## Finding the biaxial strain in the (0001) plane at which GaInP2 (P3m1) reaches a target strain normal to the plane

The aim of this numerical experiment is to find the biaxial strain in the (0001) plane at which the strain normal to the plane of GaInP2 (P3m1) reaches 1.07 %, within 0.10 %, using PET-MAD-S 1.6 calculations in UPET 0.3.1. The setup permits computations at -2.4, -1.2, +1.2 and +2.4 %, and no further settings are included in the series.

Starting at -1.2 %, we obtain 0.52 %. As the current result is too low and a crystal that is stretched in a plane usually gets thinner across it, the search continues on the side this indicates, with -2.4 %. That run gives 1.08 %. With this value inside the tolerance, the search is complete after two runs.